Our question: at what thickness of a hydrogen-capped film with (10-10) faces does the band gap of SiC (wurtzite) reach 3.73 eV, within 0.05 eV? We answer it with HSE06@PBE calculations in GPAW. The structures used here were not relaxed with the same method. They had been relaxed with r2SCAN first. The answer must come from the settings we can actually run. Those are 5.3, 8, 10.7 and 13.3 Å, and only those.

We start at 13.3 Å. The result is 3.58 eV.

The first run sat at the edge of the available settings. Its result was too low, so every remaining candidate lies on one side. We try 10.7 Å and get 3.72 eV. That meets the tolerance. No further runs are needed.